GaIn2As3 (I-4m2): choosing the biaxial strain in the (001) plane to reach a target mean nearest-neighbour distance

The target is a mean nearest-neighbour distance of 2.6038 Å for GaIn2As3 (I-4m2), with a tolerance of 0.0020 Å. We vary the biaxial strain in the (001) plane and calculate each setting with PET-OMat-S in UPET. Keep in mind that calculations can be run only at -1.2, 0, +1.2 and +2.4 %, so the answer has to be one of these settings.

The first run, at +1.2 %, gives 2.6084 Å. The result so far is too high, and stretching a crystal usually moves its atoms apart. On that basis the search continues with 0 %, which returns 2.5976 Å. Settings 0 % and +1.2 % bracket the target of 2.6038 Å, but neither result lies within the tolerance, and there is no available setting between them. The best we can report is +1.2 %, which gave 2.6084 Å. Linear interpolation between the two places the target at about +0.7 %.